Searching crystals that contain zirconium for a given band gap

Target: band gap equal to 0.967 eV within 0.080 eV, among 12 crystals that contain zirconium. Method HSE06, code VASP, one candidate per run. Geometries come from an earlier relaxation with PBE+D3(BJ).

Candidates with their known mean atomic mass:

```
candidate   structure  mean atomic mass (u)
ZrSeS           P-3m1                  67.4
ZrSe2            Pa-3                  83.1
Zr2HfSeS5        P3m1                  66.7
Zr2HfTiS8        Amm2                  55.4
ZrWSe3S          P3m1                  90.7
ZrPt2Se6        P-3m1                 106.1
ZrHf2Se6        P-31m                 102.4
ZrHfS6             Pm                  57.8
ZrHf3Se4S4         Pm                  89.2
ZrCl4            C2/c                  46.6
Zr4Se3S5         P3m1                  63.5
ZrSiTe         P4/nmm                  82.3
```

In crystals that contain zirconium, the mean atomic mass and band gap have mostly moved in opposite directions in earlier results: a higher mean atomic mass, a smaller band gap. That is used to pick the next candidate.

Zr2HfTiS8 first: 1.671 eV. Above target, so the next candidate has a higher mean atomic mass: Zr2HfSeS5 at 66.7 u. It gives 1.036 eV. This crystal meets the target within the tolerance. Total: two runs.